Shear strain between [001] and [110] required for a target minimum direct gap of Cd4Te3Se (P-43m)

At which shear strain between [001] and [110] does the minimum direct gap of Cd4Te3Se (P-43m) reach 1.27 eV, within 0.01 eV? Calculations with HSE06@PBE in GPAW answer this. The crystal structures were relaxed beforehand with PBEsol. Settings other than 0, +1.8, +3.6 and +5.4 % are not available.

The first run, at 0 %, gives 1.33 eV. Since the first run, at an extreme setting, came out too high, only the settings on one side remain. Setting +3.6 % follows and gives 1.22 eV. A straight line through the last two runs reaches the target at about +2.0 %. The nearest available setting, +1.8 %, gives 1.28 eV. The result is within the tolerance, so the search stops here, after three runs.